### A target effective electron mass among crystals of space group P3m1

The search asks which of 13 crystals of space group P3m1 has an effective electron mass of 0.92 mₑ, within 0.03 mₑ. The effective electron mass is calculated with AM05 in SIESTA, one candidate at a time.

The following table lists the candidates together with their minimum direct gap, which earlier calculations had already provided.

\begin{tabular}{lr}
\hline
candidate & minimum direct gap (eV) \\
\hline
AlBN2 & 5.15 \\
GaBN2 & 3.40 \\
MgBeO2 & 4.36 \\
AlGa2AsP2 & 1.48 \\
MgCdO2 & 0.82 \\
CuAgCl2 & 0.73 \\
InBN2 & 0.79 \\
Cd4SiGeO8 & 0.98 \\
La5ScO9 & 3.31 \\
La5AlO9 & 2.70 \\
Zn2HgS3 & 0.84 \\
CdSn3O4 & 0.79 \\
Zn4SiGeO8 & 1.95 \\
\hline
\end{tabular}

The choice of candidates followed a trend seen in earlier results for crystals of space group P3m1, where a larger minimum direct gap mostly comes with a larger effective electron mass.

Calculating Cd4SiGeO8 first yields an effective electron mass of 0.25 mₑ. Being below the target, this calls for a larger minimum direct gap. The next candidate is therefore La5ScO9, whose minimum direct gap of 3.31 eV leads to 1.76 mₑ. From a straight line through the previous two points, the target should correspond to a minimum direct gap of about 2.01 eV. The candidate nearest to this is Zn4SiGeO8, with 1.95 eV, which gives 0.29 mₑ. According to a linear estimate based on the last two results, a minimum direct gap of about 2.53 eV should meet the target. Of the remaining candidates, La5AlO9 lies closest at 2.70 eV, and the calculation returns 0.91 mₑ. That result matches the target of 0.92 mₑ, so this crystal is the one that was sought.